**Determination of the biaxial strain in the (001) plane that gave SiGe (zinc blende) the wanted band gap**

The task was to find the biaxial strain in the (001) plane at which the band gap of SiGe (zinc blende) reached 0.874 eV, within 0.010 eV. This was determined with HSE06 calculations in VASP. The crystal structures had been relaxed with PBEsol beforehand. The calculations could be set up at -2.25, -1.5, -0.75 and 0 % and at no other settings.

The starting point was 0 %. The result was 1.150 eV. The search started from an end setting, where the value was found to be too high. This left settings on one side only. -1.5 % followed and yielded 0.966 eV. By linear estimate from the two latest runs, the target lay near -2.25 %. The next run used -2.25 % and gave 0.875 eV. This satisfied the target value, 0.874 eV, within the tolerance. The search was stopped after three runs.